# Matching a wanted work function within films that contain silicon

PBE calculations in Quantum ESPRESSO 7.5, one candidate at a time, seek a work function of 3.917 eV (within 0.030 eV) among 9 films that contain silicon.

Earlier calculations give the following values of mean nearest-neighbour distance for the candidates:

```
candidate,crystal structure,film,mean nearest-neighbour distance (Å)
VCoNiSi6(100),I4mm,7.2 Å,2.3436
LaIr2Si2(100),I4/mmm,4.1 Å,2.4518
CoSi(110),–,"10 Å, Co at the surface",2.3491
Ni2SiGe(010),Pmc2_1,11.5 Å,2.3059
YNbSi4(010),Amm2,5.5 Å,2.5726
W2MoSi6(100),C2/m,5.9 Å,2.4349
NiSi(010),Pmmn,4.9 Å,2.3188
ZrHfSi2(010),Pmc2_1,5.3 Å,2.5670
Ti2Al3Si(010),–,"12 Å, Si at the surface",2.7342
```

Earlier results for films that contain silicon show that a larger mean nearest-neighbour distance mostly goes with a smaller work function. This guides the choice among the candidates. The first candidate is YNbSi4(010), with a work function of 4.149 eV. This is too high, so a crystal with a larger mean nearest-neighbour distance comes next: Ti2Al3Si(010), with 2.7342 Å. It gives 3.913 eV. This crystal meets the target 3.917 eV within the tolerance and ends the search after two runs.